We search for the biaxial strain in the (001) plane that brings the band gap of Si3Ge (P-4m2) to 0.422 eV, with a tolerance of 0.020 eV. Each run uses r2SCAN in GPAW 26.7.0. The choice of settings is limited to -2.4, -1.6, -0.8 and 0 %.

The search begins at 0 %, with a result of 0.569 eV. The first result, taken at an end of the range, was too high. This leaves only one direction open. Running with -1.6 % gives 0.375 eV.

We now know the answer lies between -1.6 % and 0 %. At -0.8 % the result is 0.473 eV. The search ends without a setting inside the tolerance. The results for -1.6 % and -0.8 %, which are neighbours, enclose the target of 0.422 eV. Of these, -1.6 % comes closest with 0.375 eV. Drawing a straight line between them gives about -1.22 % for the target.